This example shows how to search 17 crystals that contain aluminium for a minimum direct gap of 2.966 eV, to within 0.090 eV, by calculating the minimum direct gap of one candidate at a time with rev-vdW-DF2 in VASP. Here is the mean nearest-neighbour distance of each candidate, as found in earlier calculations.

\begin{tabular}{lrr}
\hline
candidate & structure & mean nearest-neighbour distance (Å) \\
\hline
AlSb & wurtzite & 2.684 \\
AlB5N6 & Pm & 1.468 \\
AlSe & C2/m & 2.477 \\
AlInBN3 & Cmcm & 1.688 \\
AlHO2 & Cmc2\_1 & 1.451 \\
ScAlSb2O6 & Pmm2 & 1.949 \\
AlSiS & R-3m & 2.340 \\
YAlB2N4 & P3m1 & 1.750 \\
Al4Se3S & Cm & 2.414 \\
AlIn2Se3 & P1 & 2.516 \\
Al3B5N8 & C2 & 1.538 \\
YAlBN3 & P3m1 & 1.846 \\
AlSbO3 & P4mm & 1.912 \\
GaAlN2 & Pmma & 1.814 \\
AlB5P6 & Pm & 1.995 \\
ScAlBN3 & P3m1 & 1.805 \\
AlB7N8 & Imm2 & 1.479 \\
\hline
\end{tabular}

Earlier results for crystals that contain aluminium show that those with a larger mean nearest-neighbour distance mostly have a smaller minimum direct gap. We use this to guide our choice. We start with YAlBN3, whose minimum direct gap comes out as 0.971 eV. Too low. Following the rule of thumb, we move to a smaller mean nearest-neighbour distance and try AlHO2 (1.451 Å), which gives 5.335 eV. A linear estimate from the last two results suggests a mean nearest-neighbour distance of about 1.665 Å. Among those left, AlInBN3 is nearest at 1.688 Å. Its result is 1.213 eV. The last two results define a straight line that reaches the target at a mean nearest-neighbour distance of about 1.587 Å. Al3B5N8, with 1.538 Å, is the closest of the remaining crystals, and it gives 2.992 eV. This lies within the tolerance, so we have found our crystal after four runs.